A search was made for the biaxial strain in the (11-20) plane at which the mean nearest-neighbour distance of Ti7C3N4 (R3m) equals 2.097 Å to within 0.002 Å, using PBEsol as implemented in the unnamed plane-wave code. Calculations are available only at -1.5, -0.75, 0, +0.75 and +1.5 %, so the search is confined to these settings.

A first run at 0 % produces 2.112 Å. It is known that stretching a crystal usually moves its atoms apart. As the result so far was too high, the search continued with -1.5 %, yielding 2.084 Å.

From the last two runs, a linear estimate puts the target at roughly -0.80 %. The closest setting that can be used is -0.75 %, where the value is 2.098 Å. This lies within the tolerance, and the search ended there.